**Matching a desired band gap across crystals of space group C2/m**

To find which of 11 crystals of space group C2/m reaches a band gap of 0.9 eV within 0.2 eV, the candidates are calculated one after another with VASP at the mBJ level. The crystal structures used here had previously been relaxed with PBE.

The following table records the mean atomic mass, already known for every candidate.

| candidate | mean atomic mass (u) |
|---|---|
| SiGe3O8 | 31 |
| ZnSiO3 | 28 |
| ScInO3 | 42 |
| YSc2Al2N5 | 30 |
| ScAlO3 | 24 |
| GaInO3 | 47 |
| LuInO3 | 68 |
| Lu6TaNbO14 | 70 |
| Zn2P2O7 | 28 |
| KAg3Se2 | 87 |
| ScGaO3 | 33 |

The choice of candidates was guided by earlier results for crystals of space group C2/m, in which a higher mean atomic mass is mostly accompanied by a smaller band gap.

The search starts with ZnSiO3, for which the calculation gives 4.4 eV. The value lies above the target, which points to a candidate whose mean atomic mass is higher. For Lu6TaNbO14, with 70 u, the result is 3.9 eV. Too high a result leads next to KAg3Se2, whose mean atomic mass of 87 u is higher, and the calculation gives 0.9 eV. The crystal thus satisfies the requirement, and the search concluded after three runs.